At which pressure does the minimum direct gap of InAgMo2O8 (I-4) come to 0.77 eV, within 0.01 eV? We find out with PBE in GPAW 26.7.0. The runs exist for 0, 5, 10, 15 and 20 GPa, and for no other settings.

Run one uses 20 GPa and yields 0.65 eV. With the first run placed at the extreme end of the range and its result too low, the search could only move in one direction. 10 GPa was therefore tried next, giving 0.77 eV. We are within the tolerance now, and the search stops after two runs.